This search looks for a crystal with a maximum zone-centre phonon frequency without LO shift of 496 cm⁻¹, within 9 cm⁻¹, among 10 crystals that contain lithium. Each candidate in turn gets a PET-OMAD-S calculation in UPET 0.3.1.

The mean atomic mass of each candidate is already known and appears in the table below.

```
candidate             mean atomic mass (u)
Li4Au2GePb (R3m)                     87.69
Na2LiF3 (P-3m1)                      18.32
LiCuI2 (Pmn2_1)                      81.07
SrLi3GaTe4 (P-43m)                   76.51
LiInS2 (Pmmm)                        46.47
LiPd2As (Heusler)                    73.68
Li2TiMoO6 (R3)                       25.37
Li3PS4 (I-42m)                       22.50
LiPd (WC type)                       56.68
LiMgN (half-Heusler)                 15.08
```

For crystals that contain lithium, earlier results indicate that the mean atomic mass and the maximum zone-centre phonon frequency without LO shift mostly move in opposite directions. The search therefore picks candidates by their mean atomic mass.

1. First, we calculate SrLi3GaTe4 and obtain 368 cm⁻¹.
2. Since the value is too low, the next choice is LiPd, with a lower mean atomic mass of 56.68 u. The calculation returns 410 cm⁻¹.
3. The last two results suggest, by a linear estimate, a mean atomic mass of about 16.08 u, so the next candidate is LiMgN (15.08 u). Its result is 493 cm⁻¹.

This crystal is the one the search looks for, so the search ends here.